# The biaxial strain in the (0001) plane at which V3IrO6 (R3m) reaches a target in-plane stress

Which biaxial strain in the (0001) plane gives V3IrO6 (R3m) an in-plane stress of 2.491 GPa, within 0.500 GPa? We address this with PBE calculations in VASP 6.6.1. Calculations are available only at -3, -1.5, +1.5 and +3 %.

At -3 %, the first calculation yields -4.205 GPa. The current result is too low. It is known that more stretching needs more tensile stress. This points to -1.5 %, which yields -2.372 GPa.

A straight line through the last two runs reaches the target near +2.5 %. The nearest available setting is +3 %. It gives 5.846 GPa. We draw a straight line through the last two results. It reaches the target at about +1.2 %. At +1.5 %, the nearest option, we obtain 2.739 GPa. With this result inside the tolerance, the search stops.